This entry documents a search for the pressure at which PbTiO3 (P4mm) attains a band gap of 1.549 eV (tolerance 0.010 eV), using PBEsol in Quantum ESPRESSO. The search is restricted to the computed settings, namely 0, 4, 8 and 12 GPa.

The first run, at 0 GPa, gives 1.695 eV. A value that is too high at the outermost setting leaves only one direction open. This was the outcome of the first run, and the search continued with 8 GPa, which gave 1.544 eV. With this result the target of 1.549 eV is met within the tolerance, and the search ends.